The question addressed here is the biaxial strain in the (001) plane needed for the volume per atom of Al3Ga2InAs6 (Cm) to reach 23.448 Å³ within 0.030 Å³. It is answered by PBEsol calculations run in GPAW. Calculations are available only at -1.5, -1, -0.5 and 0 %.

A first calculation at 0 % yields 23.773 Å³. So far the value is too high. It is known that stretching a crystal usually gives it more volume. The next run accordingly used -0.5 % and obtained 23.601 Å³. A linear estimate from the last two runs places the target near -0.94 %. The closest setting that can be used is -1 %, and it yields 23.430 Å³. The search ends at -1 % with a value of 23.430 Å³, which lies within the tolerance.